In this section I look for the strain along [11-20] under uniaxial stress that brings the volume per atom of CdHgS2 (P3m1) to 25.17 Å³, within 0.01 Å³, with calculations done in GPAW at the PBEsol level. Only the settings -2, -1, 0, +1 and +2 % were available for the runs.

A first run was made at 0 % and gave 25.11 Å³. Physics gives a clear hint here: stretching a crystal usually gives it more volume. With the value too low, the next setting to try was +1 %, and it produced 25.17 Å³. This meets the target of 25.17 Å³ within the tolerance, which brought the search to an end.